Calculations with PET-OMat-S, run in UPET 0.3.1, can tell us at which biaxial strain in the (010) plane the in-plane stress of ZnAl2Ni (P2_1/m) comes to −1.6 GPa, within a tolerance of 0.4 GPa. It helps to keep in mind that the calculations cover just -2, -1, +1 and +2 %, and nothing beyond these settings.

A first calculation at −2 % yields −3.5 GPa. With the current result too low, physics offers a clear hint: more stretching needs more tensile stress. Following that hint, the search moves to −1 %, which gives −1.7 GPa. With this, the target of −1.6 GPa is met within the tolerance, and no further runs are needed.